For GeO2 (rutile), the question is which strain along [001] under uniaxial stress yields a c-axis lattice thermal conductivity at 300 K of 62.96 W/(m K), within 0.60 W/(m K). The answer is sought through PET-OMAD-S calculations performed with UPET. The runs were restricted to -3, -2, -1 and 0 %, and no other settings can be evaluated.

The first run, at 0 %, gives 53.86 W/(m K). An extreme setting was used for the first run, and the resulting value fell short of the target. The remaining settings all lie on one side of it. Of these, −2 % came next and gave 62.69 W/(m K). With this result inside the tolerance, the search stops.